The question considered here is which of 13 crystals that contain niobium has a shear modulus of 83 GPa, within 4 GPa. The shear modulus is calculated for one candidate at a time with PET-OMat-S in UPET. Earlier calculations provide the formation energy for every candidate. These values are given in the following table.

| candidate | structure | formation energy (eV/atom) |
|---|---|---|
| Nb4Zn3Al6Si3 | Pmm2 | -0.33 |
| Nb5Te2S2 | C2/m | -0.64 |
| Ti2Nb2VN5 | I4mm | -1.27 |
| Nb2Ni3Ag | R-3m | 0.10 |
| Nb5Cr4W | P4/mmm | 0.06 |
| YNbPd | I4mm | -0.20 |
| Li3Nb2Ir3B | R3m | -0.17 |
| HfNbSiC | P4/mmm | -0.10 |
| Zr2Nb3N5 | P-6m2 | -1.26 |
| NbMo2 | P4/mmm | -0.08 |
| TiNbSi4 | F222 | -0.55 |
| TaNb5P6 | Amm2 | -0.98 |
| HfNbN2 | P-3m1 | -1.41 |

The selection is guided by a trend found earlier for crystals that contain niobium: those with a higher formation energy tend to have a lower shear modulus. The first candidate is HfNbSiC, for which the shear modulus comes out as 78 GPa. As the result falls short of the target, the next candidate should have a lower formation energy. Li3Nb2Ir3B, with -0.17 eV/atom, gives 52 GPa. This runs counter to the guiding tendency: Li3Nb2Ir3B is further from the target than before. The formation energy accounts for the result only in part, and the search continues. Since the value is too low, TiNbSi4 is calculated next, its formation energy (-0.55 eV/atom) being lower. The result is 116 GPa. On a linear estimate from the two most recent results, the target corresponds to a formation energy near -0.35 eV/atom. The closest remaining candidate is Nb4Zn3Al6Si3, at -0.33 eV/atom. Its result is 84 GPa. This crystal therefore meets the requirement, and the search ends.